The task in this exercise is to find the biaxial strain in the (0001) plane that brings the minimum direct gap of BP (wurtzite) to 3.692 eV, to within 0.008 eV, using HSE06@PBE as implemented in GPAW. The crystal structures used here had previously been relaxed with PBE. Calculations are available only at the following settings: -2, -1, 0, +1 and +2 %.

To start, we try 0 %, which gives 3.601 eV. One run cannot show whether to increase or decrease the setting, and the value is too low. At -2 % we obtain 3.687 eV. With this result inside the tolerance, the search ends after two runs.